Identification of a crystal with the required density among crystals of space group P-3m1 that contain tin

Among 14 crystals of space group P-3m1 that contain tin, one with a density of 14.0 g/cm³ within 0.3 g/cm³ is searched for. Each candidate is calculated in turn with PBEsol using the unnamed code. The candidates are listed with their known mean atomic mass.

| candidate | mean atomic mass (u) |
|---|---|
| Hf2SnO6 | 63.5 |
| Nb3SnPb2O9 | 63.7 |
| Mg2SnO4 | 33.0 |
| Sn3Te2S | 107.2 |
| TlIr2Sn2 | 165.2 |
| Si5Sn | 43.2 |
| AgSn | 113.3 |
| AuRhSn2 | 134.3 |
| Ba3ZrSn2O9 | 59.0 |
| CoCu2Pd3Sn6 | 101.5 |
| Sr2MnSnO6 | 44.5 |
| AgPdSn2 | 112.9 |
| CoAu5Sn6 | 146.3 |
| AgSn3 | 116.0 |

The choice is guided by a trend seen in earlier results for crystals of space group P-3m1 that contain tin: the mean atomic mass and the density mostly rise together.

The first candidate is Sn3Te2S, with a density of 6.3 g/cm³. The result is too low. TlIr2Sn2, whose mean atomic mass is higher at 165.2 u, follows and gives 13.8 g/cm³. The crystal sought is thus identified after two runs.